Our task is to find the share of Ga replaced by Sn that brings the lattice parameter b of AlGa5Sb5As (Cm) to 4.4133 Å, within 0.0100 Å. Each trial is a calculation with PET-OMat-S, run in UPET 0.3.1. The available settings are limited to 0, 6.67, 10 and 20 %. Other settings cannot be computed.

The first run, at 6.67 %, gives 4.3728 Å.

Too low. Since one run gives no direction, the next run is at 10 %, and it yields 4.3901 Å.

The direction was right and the step too short. A run further on, at 20 %, gives 4.4539 Å.

No setting gives a result within the tolerance. The target, 4.4133 Å, lies between the results for the neighbours 10 % and 20 %. The closer of these is 10 %, at 4.3901 Å. If we interpolate linearly, the target would be reached at about 13.6 %.